Which of 12 crystals of three elements has a Debye temperature of 297.5 K, within 20.0 K? The Debye temperature is calculated for one candidate at a time with GFN1-xTB in tblite. Earlier calculations provide the volume per atom for every candidate, as given in the following table.

| candidate | volume per atom (Å³) |
|---|---|
| Si4SnC5 (R3m) | 11.661 |
| AlIn5P6 (P-4m2) | 25.589 |
| Al4AsP3 (Cm) | 21.430 |
| SiGe3C4 (P-43m) | 12.068 |
| TiSi3C4 (Amm2) | 11.317 |
| ScGa3O6 (R-3) | 10.194 |
| Ti3SeS2 (P-6m2) | 16.472 |
| Si7SnC8 (Pm) | 11.502 |
| Si5Ge2Sn (Amm2) | 23.525 |
| AlGa4As5 (I-4m2) | 23.548 |
| Si4SnC5 (I-4) | 11.587 |
| SiGe3Sn2 (Cm) | 26.361 |

Previous calculations on crystals of three elements show that a lower Debye temperature is mostly found together with a larger volume per atom. The next candidate is chosen with this in mind.

The first result, for TiSi3C4, is 795.7 K.

The value lies above the target. Moving to a larger volume per atom, the next choice is AlGa4As5 (volume per atom: 23.548 Å³), with the result 279.0 K.

This candidate satisfies the target within the tolerance, which completes the search after two runs.